This entry searches 12 films that contain selenium for one with an ionisation energy of 5.650 eV, within 0.050 eV. Each candidate is calculated in turn with PBEsol in VASP. Here are the candidates together with their mean nearest-neighbour distance, as found in earlier calculations.

```
candidate          crystal structure    film  mean nearest-neighbour distance (Å)
Pb2SeS(11-20)                   P3m1  10.1 Å                               2.7522
InTlSe2(101)                  I4/mcm   5.2 Å                               2.7554
OsSbSe(010)                   P2_1/c  12.6 Å                               2.4774
Cd5Te2SeS2(11-20)                R3m   4.3 Å                               2.5383
MgCdSeS(11-20)                  P3m1   6.3 Å                               2.4542
OsSe2(001)                      Pa-3   5.9 Å                               2.4018
Mg5SeS4(11-20)                   R3m   6.0 Å                               2.4000
Hg2TeSe(110)                  Pmc2_1   7.8 Å                               2.6431
Zn5Se4S(100)                   I-4m2   5.9 Å                               2.3627
Zn2TeSe(11-20)                   R3m   6.2 Å                               2.4474
HgSe(10-10)                 wurtzite   7.5 Å                               2.5893
HgPb3Te3Se(010)                 Amm2  12.1 Å                               2.8454
```

Earlier results for films that contain selenium show that those with a larger mean nearest-neighbour distance mostly have a lower ionisation energy, which helps guide the choice.

The first crystal calculated is InTlSe2(101). Its ionisation energy is 4.699 eV.

That is too low, so the next candidate has a smaller mean nearest-neighbour distance: OsSbSe(010), with 2.4774 Å. It gives 4.780 eV.

To bring the value up, a crystal with a smaller mean nearest-neighbour distance is needed. Zn5Se4S(100), with a mean nearest-neighbour distance of 2.3627 Å, gives 5.675 eV.

That is close enough to 5.650 eV, which makes this the crystal the search was after.